Dependence of the density of Ga3InSe3S (P3m1) on biaxial strain in the (0001) plane

At what biaxial strain in the (0001) plane does the density of Ga3InSe3S (P3m1) come to 4.99 g/cm³, within 0.01 g/cm³? Calculations with PET-OMat-S+D3(BJ) in UPET answer this. Results are available solely for -2, -1, 0, +1 and +2 %.

At 0 % the result is 4.95 g/cm³. The value so far is too low. Since stretching a crystal usually lowers its density, the next run uses -2 %, which gives 5.10 g/cm³. By a straight line through the two latest runs, the target lies at about -0.5 %, so -1 % is next, giving 5.02 g/cm³. The search finds no suitable setting. Results for -1 % and 0 %, which are neighbours, bracket 4.99 g/cm³ without either falling within the tolerance. Interpolating linearly between them gives about -0.6 %, while the closest actual setting is -1 %, at 5.02 g/cm³.